We looked for the share of Se replaced by S at which the band gap of Ga2CuPSe2 (I-4m2) comes to 0.63 eV, give or take 0.01 eV. All runs were done with r2SCAN in the unnamed code. Runs exist for 0, 25, 50, 75 and 100 % and for no other settings.

We start at 100 %, which gives 0.78 eV.

An extreme setting was tried first. The value there is too high. Only one direction is left open. Setting 50 % is run next. It yields 0.71 eV.

The direction was right, the distance not yet. The next run, at 0 %, gives 0.56 eV.

Going by a straight line through the last two runs, the target should be at about 23 %. Running at the nearest setting, 25 %, gives 0.63 eV.

It is within the tolerance, so the search is done after four runs.

Below is every run from this entry, sorted by when it was made.

| share replaced (%) | band gap (eV) |
|---|---|
| 100 | 0.78 |
| 50 | 0.71 |
| 0 | 0.56 |
| 25 | 0.63 |